# Finding the pressure for a set density in Zr2Pb2N3F3 (Pmmm)

The search varies the pressure until the density of Zr2Pb2N3F3 (Pmmm) matches 8.1 g/cm³ within 0.1 g/cm³, using PBE in VASP. Runs are possible at 0, 5, 10 and 15 GPa only.

The initial setting is 0 GPa, and the result is 7.5 g/cm³. The value so far is too low. Since pressure raises the density, the search moves to 10 GPa, which gives 8.1 g/cm³. With this result inside the tolerance, the search concludes after two runs.